To find which of 10 crystals that contain niobium reached a formation energy of -1.43 eV/atom, within 0.10 eV/atom, candidates were calculated singly with PBEsol in VASP 6.6.1.

The table gives the mean atomic mass of each candidate, known in advance.

```
candidate              mean atomic mass (u)
CsLiNb2S6 (R32)                          52
Nb3WMo3 (R3m)                           107
HfTiTaNbN4 (P2)                          70
Nb2MoSnO8 (Immm)                         44
NbBiO4 (P2/c)                            61
YNbO4 (P-4m2)                            41
ZrNbNO3 (P2_1)                           41
Nb3Ge (Pm-3n)                            88
NbZn2Ni9 (P4/mmm)                        63
BaZrNbPbO6 (P4_2/mmc)                    62
```

This rule held for crystals that contain niobium in earlier results: those with a higher mean atomic mass mostly had a higher formation energy. It shaped the order of the search.

First came BaZrNbPbO6, and its formation energy turned out to be -2.75 eV/atom.

The result fell short, so a crystal with a higher mean atomic mass came next. Nb3Ge, at 88 u, gave -0.34 eV/atom.

A straight line through the last two results put the target at a mean atomic mass of about 76 u. Of the remaining candidates, HfTiTaNbN4 came nearest, with 70 u, and it gave -1.57 eV/atom.

Here the trail went cold. The wanted crystal, going by the results and the rule that had shaped the search, needed a mean atomic mass between 70 u and 88 u. Every candidate still waiting to be tried fell outside those bounds. Of all the crystals computed, HfTiTaNbN4's value of -1.57 eV/atom had been the closest.